With PBEsol in Quantum ESPRESSO, 13 crystals that contain molybdenum are calculated one at a time until a density of states near the Fermi level within 0.02 states/eV per atom of 0.47 states/eV per atom is found. The candidates and their mean nearest-neighbour distance, as obtained in earlier calculations, are set out below.

| candidate | structure | mean nearest-neighbour distance (Å) |
|---|---|---|
| Nb2WMo | Cmmm | 2.759 |
| Ti2AlMo | P4/mmm | 2.707 |
| WMo6 | R-3 | 2.713 |
| TiAl2Mo | Pmmm | 2.699 |
| ZrMoN2 | P3m1 | 2.209 |
| AlWMo | I4mm | 2.671 |
| Ru3Mo | Imm2 | 2.645 |
| Al3Mo2 | I4/mmm | 2.635 |
| CrMoCN | P3m1 | 2.064 |
| HfTi2MoN4 | P4/mmm | 2.106 |
| MoSi2C3 | P3m1 | 1.913 |
| WMoSi3Ge | Amm2 | 2.602 |
| W2Mo3 | R-3m | 2.687 |

Within crystals that contain molybdenum, the mean nearest-neighbour distance and the density of states near the Fermi level have so far tended to rise together, those with a larger mean nearest-neighbour distance mostly having a higher density of states near the Fermi level. This informs the selection.

The first candidate is Al3Mo2, and its density of states near the Fermi level comes out at 0.53 states/eV per atom. Too high. Moving to a smaller mean nearest-neighbour distance, the search takes ZrMoN2, whose mean nearest-neighbour distance is 2.209 Å, and obtains 0.52 states/eV per atom. The result exceeds the target. The next candidate therefore has a smaller mean nearest-neighbour distance: CrMoCN (2.064 Å), which gives 0.48 states/eV per atom. This crystal is therefore the one sought, and no further candidates are examined.